### A crystal with a given formation energy among crystals that contain aluminium

We look among 15 crystals that contain aluminium for a formation energy of -2.19 eV/atom within 0.10 eV/atom, calculating one candidate after another with LDA in SIESTA 5.4.2. The table lists the volume per atom of every candidate, as known from earlier calculations.

| candidate | volume per atom (Å³) |
|---|---|
| LiAlC2O6 (R-3) | 8.25 |
| AlSb2AsP2 (Cm) | 26.29 |
| AlAgHg2Te4 (I-42m) | 31.53 |
| AlIn2N3 (P-3m1) | 11.00 |
| Al2CuAg (P2/m) | 14.36 |
| Y2Sc4AlInN8 (P-1) | 11.63 |
| AlIn3As2P2 (C2) | 24.92 |
| ScAl2GaO6 (R3) | 9.32 |
| Al2In3Sb3P2 (Imm2) | 28.13 |
| Y2ScAlO6 (R3) | 11.68 |
| YAl5N6 (P3m1) | 11.28 |
| AlGaIn2Sb2As2 (Cm) | 27.98 |
| Y3Al2InN6 (P3m1) | 14.67 |
| Al5Mo (R-3c) | 14.85 |
| AlGaPbO4 (Cc) | 14.05 |

Earlier results for crystals that contain aluminium show that those with a larger volume per atom mostly have a higher formation energy. This guides the choice.

1. Start with Al2In3Sb3P2: -0.15 eV/atom.
2. Above the target, so a smaller volume per atom is needed: Y3Al2InN6, at 14.67 Å³, gives -1.48 eV/atom.
3. The result is too high. AlIn2N3, with the smaller volume per atom of 11.00 Å³, follows and gives -0.61 eV/atom.
4. AlIn2N3 contradicts the rule of thumb, moving away from the target. The volume per atom is not all that counts, and the search goes on. To come down, the search turns to a smaller volume per atom: LiAlC2O6 (volume per atom 8.25 Å³) yields -2.26 eV/atom.

This crystal is therefore the answer, found after four runs.